**Setting the strain normal to the plane of GeSn3O8 (C2/m) by varying the biaxial strain in the (001) plane**

The task is to find the biaxial strain in the (001) plane that brings the strain normal to the plane of GeSn3O8 (C2/m) to -3.858 %, within 0.400 %. Each run is a calculation with PBEsol in VASP 6.6.1. Runs are possible at -3, -1.5, +1.5 and +3 %, and at no other setting.

The first setting is +1.5 %. It gives -1.835 %. The current value is too high. We recall that a crystal that is stretched in a plane usually gets thinner across it. This points to +3 % as the next setting, and the calculation gives -3.655 %. This lies within the tolerance of the target, so the search ends.